## Progress report: searching films that contain aluminium for a chosen ionisation energy

This search covers 12 films that contain aluminium. The aim is an ionisation energy of 6.360 eV, with a tolerance of 0.100 eV, and the ionisation energy is computed with optB88-vdW in CP2K 2026.2 for one candidate at a time. Before these calculations, the structures had already been relaxed with PBEsol. The table below lists the band gap of each candidate, taken from earlier calculations.

```
candidate,crystal structure,film,band gap (eV)
Al2SbAs(11-20),R3m,8.4 Å,0.985
TaAlO4(001),–,"10 Å, O at the surface",3.080
ScAlN2(11-20),R-3m,9.1 Å,0.967
Al3In2B5N10(11-20),–,"7 Å, In at the surface",0.701
AlInSbAs(11-20),R3m,4.3 Å,1.567
AlTlAsP(11-20),P3m1,6.2 Å,0.818
Al2InP3(100),I-4m2,5.9 Å,0.515
Al2GaP3(11-20),P3m1,7.7 Å,1.429
AlBN2(010),Cm,8.2 Å,2.031
TaAlTeO3(001),–,"10 Å, Te at the surface",0.202
Al2O3(010),Pbcn,9.6 Å,2.545
Al2Si2O7(001),C2/c,13.2 Å,4.877
```

We let earlier results guide the search. For films that contain aluminium, those with a larger band gap have mostly shown a higher ionisation energy.

A first run for AlBN2(010) yields 4.989 eV. The target lies higher, so we went to a crystal with a larger band gap: TaAlO4(001), at 3.080 eV, which gives 7.067 eV. The last two results define a straight line that reaches the target at a band gap of about 2.723 eV. Among those left, Al2O3(010) is closest (2.545 eV), and its result is 6.741 eV. After three runs, we stop here without a suitable crystal. To meet the target of 6.360 eV, the band gap should lie between 2.031 eV and 2.545 eV, as both our results and the search rule indicate. No remaining candidate has band gap in that interval. The closest we came was Al2O3(010), with 6.741 eV.